Selection of crystals of space group Imm2 by shear modulus

Which of 15 crystals of space group Imm2 has a shear modulus of 13.90 GPa, within 2.00 GPa? The shear modulus is calculated for one candidate at a time with PBE in VASP.

The table lists the volume per atom of each candidate as obtained in earlier calculations.

| candidate | volume per atom (Å³) |
|---|---|
| ZnCdHgTe3 | 34.1 |
| Al2GaAsN2 | 14.1 |
| Cs3Rb2Ca2As3 | 39.4 |
| Al2GaP3 | 20.9 |
| BeCd2Se2S | 23.7 |
| In3SbAsP | 30.7 |
| TaNbTeC | 16.6 |
| Mg3Se2S | 25.5 |
| AlGa2Sb3 | 30.1 |
| Ge2N2O | 14.2 |
| MgZn2TeS2 | 24.2 |
| Al2Ga2InSb5 | 31.3 |
| Ga3SbAsP | 24.7 |
| Al3SbAsP | 24.6 |
| AlGaInAs3 | 25.5 |

Among crystals of space group Imm2, a larger volume per atom has mostly gone with a lower shear modulus in earlier results. The choice of candidates follows this rule. Mg3Se2S is taken first and gives 17.43 GPa. Too high, so the search turns to a larger volume per atom, choosing In3SbAsP (30.7 Å³), which gives 24.00 GPa. Contrary to the rule of thumb, In3SbAsP departs further from the target, showing that volume per atom does not decide alone. To lower the result, ZnCdHgTe3, with a larger volume per atom of 34.1 Å³, is calculated next: 15.16 GPa. At 15.16 GPa, ZnCdHgTe3 meets the target of 13.90 GPa in three runs.